### Selecting, from films with (11-20) faces, a crystal of given ionisation energy

This section searches 12 films with (11-20) faces for one whose ionisation energy equals 8.04 eV, allowing a deviation of 0.10 eV. Each candidate is calculated separately in VASP with rev-vdW-DF2. Structural relaxation had been carried out beforehand with PBEsol, and the resulting structures were used without further change. Values of the band gap, obtained in earlier calculations, are available for all candidates and are given below.

| candidate | crystal structure | film | band gap (eV) |
|---|---|---|---|
| SnPbSeS(11-20) | R3m | 6.3 Å | 0.30 |
| SnGeSiC(11-20) | P3m1 | 7.4 Å | 0.25 |
| MgPbO3(11-20) | R3c | 10.8 Å | 0.85 |
| NbCuO3(11-20) | R-3c | 10.3 Å | 0.92 |
| ScAlInN3(11-20) | P3m1 | 9.4 Å | 0.40 |
| LiAlS2(11-20) | P3m1 | 11.3 Å | 2.41 |
| KYF4(11-20) | R-3m | 4.0 Å | 6.24 |
| AlInSbP(11-20) | R3m | 10.5 Å | 0.33 |
| Al4C3(11-20) | R-3m | 5.0 Å | 0.26 |
| Si3Ge(11-20) | R3m | 7.8 Å, H-capped | 1.21 |
| Si2GeC(11-20) | P3m1 | 3.5 Å | 0.27 |
| GaAlN2(11-20) | P3m1 | 9.4 Å | 2.27 |

For films with (11-20) faces, previous results suggest that the band gap and the ionisation energy tend to rise together: those with a larger band gap mostly have a higher ionisation energy. This serves as a guide in the present search.

1. The first candidate is NbCuO3(11-20), with an ionisation energy of 5.84 eV.
2. The result is below the target, which points to a crystal with a larger band gap. For LiAlS2(11-20), with a band gap of 2.41 eV, the value obtained is 6.20 eV.
3. Since the result falls short of the target, the next candidate is chosen with a larger band gap. This is KYF4(11-20), with a band gap of 6.24 eV, and its calculation yields 8.05 eV.

The deviation from the target lies within the tolerance. This crystal is accordingly the one sought, found after three runs.